We look for the biaxial strain in the (110) plane that brings the volume per atom of OsO2 (rutile) to 10.246 Å³. A deviation of 0.040 Å³ is allowed. The method is PBE, in VASP. We can run the calculation at -4.5, -3, -1.5 and 0 % only.

At 0 %, the first run gives 10.967 Å³. At this point the value is too high. The next setting follows from a known fact: stretching a crystal usually gives it more volume. So we take -3 %. This gives 10.488 Å³. The last two runs give a straight line. It reaches the target at about -4.5 %. We run at -4.5 %, the nearest setting, and get 10.267 Å³. This meets the target 10.246 Å³. No further runs are needed.